### Search among crystals of space group I-4 for a given formation energy

This search covers 10 crystals of space group I-4. It seeks a formation energy of -0.42 eV/atom (tolerance 0.02 eV/atom) and calculates it with r2SCAN in the unnamed plane-wave code for one candidate at a time. The table lists the mean nearest-neighbour distance of every candidate, taken from earlier calculations.

```
candidate   mean nearest-neighbour distance (Å)
InAu2BS4                                 2.1545
GaCuHg2Se4                               2.4781
Zn2GePbP4                                2.3862
AlGaS5                                   2.3051
BeAg2SnS4                                2.2666
Tl2CuAgTe4                               2.6848
AlGaSe5                                  2.4578
Zr2SiGeO8                                1.7825
Cd2SiSnP4                                2.3700
AlGaTe5                                  2.7061
```

The choice is guided by earlier results for crystals of space group I-4: where the mean nearest-neighbour distance is larger, the formation energy is mostly higher as well.

The first candidate is AlGaTe5. Its formation energy comes out at -0.35 eV/atom. Too high. Next comes Tl2CuAgTe4, with a smaller mean nearest-neighbour distance of 2.6848 Å, giving -0.17 eV/atom. The rule of thumb fails for Tl2CuAgTe4, whose result moved off target. Since mean nearest-neighbour distance is not all that counts, more candidates follow. A smaller mean nearest-neighbour distance should lower the result, so GaCuHg2Se4 (2.4781 Å) is calculated next, giving -0.42 eV/atom. With this result the search is complete: this crystal meets -0.42 eV/atom.